In this example we search 14 crystals of space group Cm for one with a maximum zone-centre phonon frequency without LO shift of 406.42 cm⁻¹, within 30.00 cm⁻¹. Each candidate's maximum zone-centre phonon frequency without LO shift is calculated in turn with PBE in GPAW.

From earlier calculations we already know the mean nearest-neighbour distance of each candidate:

```json
[
  {"candidate": "GeSnS2", "mean nearest-neighbour distance (Å)": 2.6100},
  {"candidate": "SiGe", "mean nearest-neighbour distance (Å)": 2.4033},
  {"candidate": "Al4SbAsP2", "mean nearest-neighbour distance (Å)": 2.4374},
  {"candidate": "Ge3C", "mean nearest-neighbour distance (Å)": 2.1559},
  {"candidate": "LiSbSe2", "mean nearest-neighbour distance (Å)": 2.6488},
  {"candidate": "Ga5SbAs4", "mean nearest-neighbour distance (Å)": 2.5132},
  {"candidate": "GeSnTe2", "mean nearest-neighbour distance (Å)": 2.9225},
  {"candidate": "AlIn4As5", "mean nearest-neighbour distance (Å)": 2.6116},
  {"candidate": "Al2In3As4P", "mean nearest-neighbour distance (Å)": 2.5009},
  {"candidate": "SiGe2C3", "mean nearest-neighbour distance (Å)": 1.7855},
  {"candidate": "GeSnSe2", "mean nearest-neighbour distance (Å)": 2.7392},
  {"candidate": "NbVAs4", "mean nearest-neighbour distance (Å)": 2.5833},
  {"candidate": "AlGa4As5", "mean nearest-neighbour distance (Å)": 2.4897},
  {"candidate": "Zn4TeSeS2", "mean nearest-neighbour distance (Å)": 2.4116}
]
```

Earlier results for crystals of space group Cm show that those with a larger mean nearest-neighbour distance mostly have a lower maximum zone-centre phonon frequency without LO shift. We use this to guide our choice. The search starts with GeSnSe2, for which we obtain 167.75 cm⁻¹. We are below the target, so we go to Al4SbAsP2, whose mean nearest-neighbour distance is smaller at 2.4374 Å. This gives 406.83 cm⁻¹. This lies within the tolerance, so we have found our crystal after two runs.